The question is which pressure brings the volume per atom of ZrO2 (fluorite) to 10.983 Å³, within 0.010 Å³. Calculations with PBE in GPAW 26.7.0 answer it. Runs are possible only at 0, 2, 4 and 6 GPa.

The first run, at 0 GPa, gives 11.067 Å³.

The value so far is too high. It is known that pressure lowers the volume per atom. This points to 2 GPa. The run there gave 10.976 Å³.

The result lies within the tolerance. No further runs are needed.